**Finding a crystal with a set band gap among crystals of space group P2_1**

This search covers 8 crystals of space group P2_1. It looks for a band gap of 3.0 eV, within 0.1 eV. Each run is a PBE calculation in the unnamed code for a single candidate.

Known values of the volume per atom from earlier calculations are listed for all candidates.

| candidate | volume per atom (Å³) |
|---|---|
| Hf2O3 | 13.4 |
| BeH2 | 8.7 |
| HfO2 | 12.1 |
| BeCdS4 | 19.0 |
| C | 5.7 |
| MgO | 12.2 |
| Bi2Te2O | 29.6 |
| Sc2NF3 | 13.8 |

For crystals of space group P2_1, earlier results link the volume per atom to the band gap. A larger volume per atom mostly means a smaller band gap. Candidates are chosen accordingly.

1. Run 1: Bi2Te2O. Result: 0.9 eV.
2. Too low. The next pick is BeCdS4, whose volume per atom is smaller, at 19.0 Å³. It gives 1.7 eV.
3. The last result is too low. A crystal with a smaller volume per atom is next. This is Sc2NF3, with a volume per atom of 13.8 Å³. It gives 3.0 eV.

The condition is fulfilled by this crystal. No further candidates are examined.